Determination of the biaxial strain in the (0001) plane that yields a target density in FePd (R-3m)

Using VASP at the PBEsol level, we search for the biaxial strain in the (0001) plane at which the density of FePd (R-3m) equals 10.59 g/cm³ within 0.02 g/cm³. Calculations could be carried out only at -3, -2, -1 and 0 %.

At 0 %, the first result is 10.16 g/cm³. The value obtained so far is too low. Since stretching a crystal usually lowers its density, the next run used −2 %, which gave 10.44 g/cm³.

The straight line through the preceding two runs meets the target at roughly −3.1 %. At the nearest available setting, −3 %, the result is 10.59 g/cm³. This value lies within the tolerance, and the search therefore ends after three runs.